We looked for the pressure at which AlAs (zinc blende) has a volume per atom of 22.9 Å³, to within 0.1 Å³, using PBE in VASP. Only the settings 0, 2, 4 and 6 GPa were available for the runs.

The search began at 0 GPa. The result was 23.5 Å³. Because pressure lowers the volume per atom and the last result was too high, the next setting followed directly: 2 GPa. Its run gave 22.9 Å³. The value was within the tolerance, so we stopped after two runs.